**Searching crystals of three elements for a target volume per atom**

The goal is a volume per atom of 10.1 Å³, within 0.7 Å³, among 10 crystals of three elements. We calculate candidates one by one with PET-OMat-S+D3(BJ) in UPET 0.3.1.

The following table gives the mean atomic mass, known in advance, for each candidate.

```
candidate,structure,mean atomic mass (u)
MoSeS,Cm,69
AlAuSe2,Pmn2_1,95
Bi2TeS2,R-3m,122
AsOF,Cc,37
VSnS4,P3m1,50
In5SbP4,R3m,82
Al7InN8,Cmmm,26
Li2ZrN2,P-3m1,27
TiGeO4,I4_1/a,31
Ga3In2Sb5,I-4m2,105
```

Earlier results for crystals of three elements suggest a rule of thumb. If the mean atomic mass is higher, the volume per atom is mostly larger as well, and this steers the search.

The first candidate is Al7InN8, and its volume per atom comes out as 8.8 Å³. We need a higher result, so we take Li2ZrN2, with a higher mean atomic mass of 27 u. The calculation gives 9.8 Å³. Li2ZrN2 meets the target with 9.8 Å³, after two runs.